## Target bulk modulus for GaN (zinc blende) and the share of Ga replaced by In that gets there

Aim: find the share of Ga replaced by In at which GaN (zinc blende) has a bulk modulus of 137.28 GPa, within 3.00 GPa. The runs use PET-MAD-S 1.6 in UPET 0.3.1. We can run at 0, 25, 50, 75 and 100 % and at no other settings.

A first calculation at 75 % comes out at 149.31 GPa.

As the value is too high and a single run gives no direction, the next run is at 25 %. It comes out at 174.86 GPa.

By a linear estimate the target sits at about 99 %, so the next run is at the nearest available setting, 100 %. Result: 138.55 GPa.

Inside the tolerance, so no further runs are needed. Three runs in all.